## A search among crystals that contain barium for a given maximum zone-centre phonon frequency without LO shift

The search covers 9 crystals that contain barium, with a target maximum zone-centre phonon frequency without LO shift of 618.8 cm⁻¹ and a tolerance of 20.0 cm⁻¹. The maximum zone-centre phonon frequency without LO shift of one candidate at a time is calculated with SevenNet-l3i5 in SevenNet. The mean atomic mass of each candidate is already known and is listed below.

| candidate | mean atomic mass (u) |
|---|---|
| Ba5Se4O (I4/mmm) | 101.9 |
| Ba2TiPbO6 (Amm2) | 62.6 |
| BaCuSnSe4 (I4mm) | 90.8 |
| Ba2SnPbSe6 (P4/mmm) | 107.4 |
| BaCa2As2 (Cmc2_1) | 73.5 |
| Ba2AlAs (Amm2) | 94.1 |
| BaSrPb2O6 (Imm2) | 73.5 |
| BaSrHfSnO6 (I-4) | 61.8 |
| Ba2Fe4Se3S3 (Amm2) | 69.3 |

Earlier results for crystals that contain barium show that a higher mean atomic mass mostly comes with a lower maximum zone-centre phonon frequency without LO shift. This trend guides the choice of candidates.

1. The first candidate is BaCuSnSe4, with a calculated maximum zone-centre phonon frequency without LO shift of 222.3 cm⁻¹.
2. This is below the target, so the next candidate has a lower mean atomic mass: BaSrHfSnO6, with a mean atomic mass of 61.8 u. It gives 765.8 cm⁻¹.
3. Linear estimation from the last two results places the target near a mean atomic mass of 69.6 u. The closest remaining candidate is Ba2Fe4Se3S3, at 69.3 u, which gives 384.0 cm⁻¹.
4. A linear estimate based on the last two results points to a mean atomic mass of about 64.7 u, and Ba2TiPbO6, the nearest remaining candidate at 62.6 u, yields 657.9 cm⁻¹.

The search ends without a match. From the results so far and the rule that guided the search, the wanted crystal should have a mean atomic mass between 62.6 u and 69.3 u, but none of the untried candidates lies in that interval. The closest result was that of Ba2TiPbO6, at 657.9 cm⁻¹.